The question is at which volume per atom the pressure of W (fcc) reaches -18.6 GPa. A tolerance of 2.0 GPa is allowed. Calculations with HSE06 in the unnamed plane-wave code answer it. We can run the calculation at 15.727, 16.062, 16.396 and 17.4 Å³, and at no other setting.

At 16.062 Å³, the first run yields 3.6 GPa.

The value so far is too high. We know that a smaller volume means a higher pressure. The next setting is therefore 17.4 Å³. It gives -19.1 GPa.

Target reached: at 17.4 Å³, the value is -19.1 GPa. The search needed two runs.

Interpolated between runs, the exact target of -18.6 GPa lies near 17.371 Å³.